The task is to find the pressure at which Si3N4 (I-43d) has a lattice parameter a of 6.407 Å, to within 0.005 Å. I use PBEsol in Quantum ESPRESSO 7.5 for the runs. In this workflow I am limited to the settings 0, 3, 6 and 12 GPa.

My first run is at 3 GPa and gives 6.433 Å. So far the result has been too high. Pressure usually shortens the lattice parameters, which is why I chose 6 GPa for the next run. The result was 6.410 Å. The search is complete after two runs, as the result falls within the tolerance.